For MgHgO2 (R-3m), the question was which strain along [0001] under uniaxial stress would bring the minimum direct gap to 4.30 eV, within 0.02 eV. Runs with DD-RSH-CAM in VASP were made to settle it. All crystal structures had been relaxed beforehand with r2SCAN. The available settings were -1.2, 0, +1.2 and +2.4 %, and no calculations were made between or beyond them.

We began at 0 % and obtained 4.57 eV. As the first value was too high and its trend unknown, a second run was made at +1.2 %, which gave 4.52 eV. The result had moved towards the target without reaching it, so +2.4 % was tried next, with 4.29 eV as the result. This fell within the tolerance, so the search was complete after three runs. An interpolation between the runs placed the exact value of 4.30 eV at about +2.35 %.